The task: find the biaxial strain in the (0001) plane at which the volume per atom of NaPd2 (P6_3/mmc) comes to 18.0 Å³, within 0.1 Å³. The runs use PET-MAD-S 1.6 in UPET 0.3.1. The choice of settings is fixed. Calculations can be done at -2.4, -1.2, 0, +1.2 and +2.4 %, and at no other values.

At 0 %, the first run gives 17.7 Å³. Here the result is too low. It is known that stretching a crystal usually gives it more volume. Following this, we try +1.2 %. It yields 18.0 Å³. It meets the tolerance. In total the search took two runs.